Our task is to find the strain along [110] under uniaxial stress at which GeO2 (rutile) has a band gap of 2.987 eV, within 0.006 eV. Calculations with HSE06+D3(BJ), run in VASP, will answer it. The atomic positions and cell shapes come from an earlier relaxation with PBE. Only the settings -0.75, 0, +0.75 and +1.5 % are open to calculation, and no values in between can be tried.

Starting at 0 %, we find 3.063 eV. We are above the target, and one run cannot show the way. A second run, at −0.75 %, gives 3.104 eV.

Drawing a straight line through the last two results, we expect the target at roughly +1.39 %. We run at +1.5 %, the closest available setting, and obtain 2.989 eV. This meets the tolerance, and no further runs are needed.

Here are all the runs from this section, arranged in the order in which they were performed.

```
strain (%),band gap (eV)
0,3.063
-0.75,3.104
1.5,2.989
```